We search among 8 crystals of space group C2/m that contain selenium for one with a mean nearest-neighbour distance of 2.9114 Å within 0.0100 Å, computing one candidate at a time with PET-MAD-S 1.6 in UPET 0.3.1.

We start from the mean atomic mass, which is known for all candidates:

<table>
<tr><th>candidate</th><th>mean atomic mass (u)</th></tr>
<tr><td>CdHg4Te3Se2</td><td>145.6</td></tr>
<tr><td>Cd2TeSe</td><td>107.8</td></tr>
<tr><td>Ge6Te2SeS3</td><td>72.2</td></tr>
<tr><td>Sn3Te2Se</td><td>115.1</td></tr>
<tr><td>Sn6Te2SeS3</td><td>95.2</td></tr>
<tr><td>Pb6Te2SeS3</td><td>139.5</td></tr>
<tr><td>Zn2Pb3Te4Se</td><td>134.2</td></tr>
<tr><td>Hg2Sn2Te3Se</td><td>137.5</td></tr>
</table>

For crystals of space group C2/m that contain selenium, earlier results link a higher mean atomic mass with a larger mean nearest-neighbour distance in most cases. The next choice relies on this.

We begin with Zn2Pb3Te4Se and find 2.7407 Å. To raise the result, we pick CdHg4Te3Se2, whose mean atomic mass is higher at 145.6 u. The calculation gives 2.9142 Å. This crystal matches the target of 2.9114 Å, and the search stops after two runs.